For AlCuTe2 (single layer), the strain along the line at right angles to a shortest lattice vector under uniaxial stress is sought at which the film height equals 3.417 Å within a tolerance of 0.005 Å. The calculations use PW91 in Quantum ESPRESSO 7.5. At settings other than 0, +1.5, +3 and +6 %, no runs could be done.

The first run, at +3 %, gives 3.397 Å.

This value is too low. Since a single run does not indicate in which direction to proceed, a second run is made at +6 %. It gives 3.350 Å.

A straight line through the last two runs reaches the target at about +1.7 %. The nearest available setting is +1.5 %, which gives 3.420 Å.

The result therefore agrees with the target of 3.417 Å within the tolerance, and no further run is needed.